# Workflow record: work function of Fe2As (P4/nmm) controlled by thickness of a film with (100) faces

For Fe2As (P4/nmm), the thickness of a film with (100) faces was sought at which the work function equalled 4.56 eV to within 0.01 eV. The runs used PBEsol in GPAW 26.7.0. Only the settings 3.6, 5.4, 7.1 and 8.9 Å were available for the runs.

A first calculation was made at 7.1 Å. The result was 4.63 eV.

The result was too high. With only one point, the direction was unknown, so 8.9 Å was tried next, and it gave 4.66 eV.

As the result had moved away from the target, the direction was reversed and 3.6 Å was tried. It gave 4.56 eV.

The result lay close enough to the target of 4.56 eV, so the search stopped here.